## Solution: a crystal among crystals of space group P-62m with a set maximum zone-centre phonon frequency without LO shift

Among 8 crystals of space group P-62m, we look for one with a maximum zone-centre phonon frequency without LO shift within 10 cm⁻¹ of 569 cm⁻¹. Calculations with SevenNet-l3i5 in SevenNet are run for one candidate at a time. Earlier calculations give the bulk modulus of each candidate, as listed in the table below.

| candidate | bulk modulus (GPa) |
|---|---|
| Mg4AsCl5 | 37 |
| K5AgSe3 | 20 |
| ZrNiP | 176 |
| Ti3Co3Si2Ge | 156 |
| ZrCoP | 177 |
| Ta5VN6 | 317 |
| YGaSi | 70 |
| ZrHfMn2Si2 | 124 |

Among crystals of space group P-62m, a higher bulk modulus mostly goes with a higher maximum zone-centre phonon frequency without LO shift, according to earlier results. We use this to choose the next candidate.

The first candidate is ZrNiP, with a maximum zone-centre phonon frequency without LO shift of 311 cm⁻¹.

Too low. A higher bulk modulus should help, so the next candidate is Ta5VN6, with a bulk modulus of 317 GPa. It gives 661 cm⁻¹.

Since the value is too high, we choose ZrCoP, whose bulk modulus is lower, at 177 GPa. Its result is 323 cm⁻¹.

The search therefore ends without a match. Taken together, the results so far and the rule that guided the search place the bulk modulus of the wanted crystal between 177 GPa and 317 GPa, yet none of the untried candidates falls in that range. The nearest value came from Ta5VN6, at 661 cm⁻¹. This conclusion rests on three runs.